A search over biaxial strain in the (0001) plane for the wanted strain normal to the plane of CrMoC2 (R-3m)

Take CrMoC2 (R-3m). We change its biaxial strain in the (0001) plane until the strain normal to the plane is −1.75 %, within 0.20 %. The calculations are rSCAN, done in VASP. The catch is that runs exist for -2, -1, +1 and +2 % and for nothing in between.

Start with −2 %. The value comes out at 1.84 %.
Right now we are too high. From physics, a crystal that is stretched in a plane usually gets thinner across it. So the next run should use −1 %. That run gives 0.88 %.
Use the last two points for a linear estimate. That gives about +1.7 %. The available setting nearest to it is +2 %, with −1.67 %.
That result falls inside the tolerance. The search ends here, with three runs in total.